Among 12 crystals of space group Cmce, one with a density of 6.99 g/cm³ (within 0.40 g/cm³) is sought. Candidates are calculated one after the other with PBEsol in the unnamed code.

The mean atomic mass is already known for every candidate and is listed below.

| candidate | mean atomic mass (u) |
|---|---|
| La2CuO4 | 58 |
| Os | 190 |
| Pb | 207 |
| CoGe2 | 68 |
| Cu | 64 |
| Cl | 35 |
| Mg | 24 |
| Tl | 204 |
| K | 39 |
| In | 115 |
| N | 14 |
| Rb | 85 |

The choice was guided by a trend seen in earlier results for crystals of space group Cmce: a higher mean atomic mass mostly comes with a higher density.

For N, taken as the first candidate, 0.79 g/cm³ is obtained. The value is too low. A candidate with a higher mean atomic mass, Rb at 85 u, was calculated next and yields 1.60 g/cm³. Too low a value is obtained, so the search moves to a higher mean atomic mass. In, at 115 u, gives 6.75 g/cm³. This is therefore the crystal that was being looked for, with the target of 6.99 g/cm³ met within tolerance.